## Finding the shear strain between [1-100] and [11-20] that gives NbMoAs2 (P-6m2) a target mean nearest-neighbour distance

We want to find the shear strain between [1-100] and [11-20] that brings the mean nearest-neighbour distance of NbMoAs2 (P-6m2) to 2.5897 Å, give or take 0.0007 Å, using PBEsol in VASP. Runs can be done at 0, +1.2, +2.4 and +3.6 %, but not at any setting in between or beyond.

Our starting point is 0 %, which gives 2.5942 Å.

Starting at one end of the range gave a value above what we want. From here the search can only go one way, so we try +1.2 %. The result is 2.5894 Å. That meets the target of 2.5897 Å. The search is complete after two runs.